At which biaxial strain in the (110) plane does the maximum zone-centre phonon frequency without LO shift of InP (zinc blende) come to 292.6 cm⁻¹, within 1.0 cm⁻¹? This is determined with r2SCAN in the unnamed plane-wave code. Calculations are available only at -2, -1, 0, +1 and +2 %.

We start at 0 %, which gives 295.9 cm⁻¹. This is too high, and one run does not show which way to go, so a second run is made at +2 %. It gives 288.4 cm⁻¹. From a straight line through the last two results, the target lies at about +0.9 %. We run at +1 %, the nearest setting available, and obtain 292.1 cm⁻¹. This is within tolerance of the target, and the search ends.